## Log: mean nearest-neighbour distance of InAlN2 (P3m1) as a function of biaxial strain in the (0001) plane

I want to find the biaxial strain in the (0001) plane at which the mean nearest-neighbour distance of InAlN2 (P3m1) reaches 1.934 Å, within 0.001 Å, using LDA calculations in CP2K. Runs are possible at -1.5, -0.75, 0, +0.75 and +1.5 % and at no other setting.

I started at 0 % and got 1.939 Å. The current value is too high, and stretching a crystal usually moves its atoms apart. That points me to -1.5 %, which came out at 1.929 Å.

By a straight line through the last two results, the target lies at about -0.75 %. I ran the nearest setting, -0.75 %, and got 1.934 Å. That matches 1.934 Å within tolerance. Done.